At which pressure does the lattice parameter a of CaTi2GeO6 (Fm-3m) come to 7.68 Å, within 0.01 Å? The search answers this with CHGNet 0.3.0 calculations in the chgnet package. Calculations are available only at 0, 3, 6 and 9 GPa.

The starting point is 0 GPa. There the value is 7.75 Å. A result that is too high calls for a change of setting. The change is chosen because pressure usually shortens the lattice parameters. 6 GPa is taken next. It yields 7.67 Å. The tolerance is met. The search took two runs in total.